For Li2TaNbO6 (C2), we look for the strain along [001] under uniaxial stress that gives an effective electron mass of 2.00 mₑ (within 0.04 mₑ). Calculations with PBE in SIESTA 5.4.2 will tell us. A note on structures. These were relaxed with PBEsol before the calculations here. Our choice is limited to -1, -0.5, 0, +0.5 and +1 %. Any other setting is outside what we can compute.

The first run is at 0 %. It gives 1.81 mₑ. Too low. We need a second point to see which way the value moves. At -1 % it is 1.65 mₑ.

From a straight line through the last two results, we expect the target near +1.19 %. The nearest setting on offer is +1 %. There we get 2.10 mₑ. A linear estimate gives about +0.56 %. We pick +0.5 %, the closest available setting. The run gives 1.92 mₑ. No setting reaches the target. The target of 2.00 mₑ lies between the results for +0.5 % and +1 %, which are neighbours, but neither is within the tolerance. The closest is +0.5 %, with 1.92 mₑ. A straight line between the two results reaches the target at about +0.72 %.